In this section I look among 12 crystals of four elements for one whose mean nearest-neighbour distance is 2.09 Å, to within 0.02 Å. Each candidate was calculated in turn with PBE, using CP2K 2026.2.

The table below gives the mean atomic mass of every candidate, which was known before the search began.

| candidate | structure | mean atomic mass (u) |
|---|---|---|
| Ca2VGaO6 | P2_1/c | 29.7 |
| BaSrW2O6 | P4/mmm | 68.9 |
| Al2GaAsN2 | I-4m2 | 37.8 |
| KBa4Sb3O | I4/mcm | 107.7 |
| Ba2ZnSeO6 | Fm-3m | 51.5 |
| NbAlCoRh | P4mm | 70.4 |
| Co2PdPtO4 | C2/m | 60.4 |
| Ba2RuSnO6 | P4/mmm | 59.0 |
| MgSc2SnO6 | P-6m2 | 32.9 |
| TiCrCN | Pmmm | 31.5 |
| CaZn2AsP | P2/m | 55.3 |
| GaIn3AsN3 | Amm2 | 66.4 |

In earlier results for crystals of four elements, the mean atomic mass and the mean nearest-neighbour distance have mostly risen together, a higher mean atomic mass going with a larger mean nearest-neighbour distance. I follow this trend in picking the next candidate.

The first candidate is Ca2VGaO6, with a mean nearest-neighbour distance of 1.98 Å. Too low. The next choice is therefore Al2GaAsN2, with a higher mean atomic mass of 37.8 u. Its result is 2.05 Å. A linear estimate from the last two results places the target near a mean atomic mass of 42.4 u. The closest remaining candidate is Ba2ZnSeO6 (51.5 u), which gives 2.10 Å. With this, I have found the crystal sought. The search took three runs.